For TiN (rock salt) I looked for the pressure that gives a lattice parameter a of 4.2358 Å, accepting a deviation of up to 0.0030 Å. The calculations were done with PBE in CP2K. I can run the calculation at 0, 3, 6 and 12 GPa and at no other setting.

At 0 GPa the result is 4.2523 Å. It is known that pressure usually shortens the lattice parameters. The value I have is too high, so I stepped to 6 GPa on the appropriate side and obtained 4.2228 Å. From the last two runs, a linear estimate points to about 3.4 GPa, so I chose 3 GPa as the nearest available setting. It gives 4.2373 Å. The result is within tolerance of the target, so no further runs are needed. Total: three runs.